Pressure required for a given elastic constant C12 of C (diamond)

The objective is an elastic constant C12 of 187.21 GPa for C (diamond), to within 2.00 GPa, by adjusting the pressure. Each run is a PET-OMAD-S calculation in UPET. Calculations are available only at the following settings: 0, 3, 6, 9 and 12 GPa.

At 0 GPa, the initial run gives 155.85 GPa. With the first run at the limit of the range giving too low a value, the remaining settings all lie on one side of it. Of these, 6 GPa is taken next. The result is 176.37 GPa. Using a linear estimate from the last two runs, the target lies at about 9.2 GPa. The nearest available setting, 9 GPa, gives 186.30 GPa. The result is close enough to the target, and the search stops after three runs.